Tuning the lattice parameter c of B2PN (P3m1) by pressure

At which pressure does the lattice parameter c of B2PN (P3m1) reach 18.2145 Å, within 0.0600 Å? r2SCAN+D3(BJ) calculations in VASP 6.6.1 answer this. The entries for this crystal cover 0, 1.5, 3 and 6 GPa and no other settings.

First run: 0 GPa, giving 18.9484 Å. The current result is too high, and pressure usually shortens the lattice parameters. The search therefore moves to 1.5 GPa. This gives 18.4648 Å. The last step went the right way but not far enough, so 3 GPa is next. It gives 18.1947 Å. This value is close enough to 18.2145 Å, so no further runs are needed. Total: three runs. Exactly 18.2145 Å would lie at about 2.89 GPa, interpolated between the runs.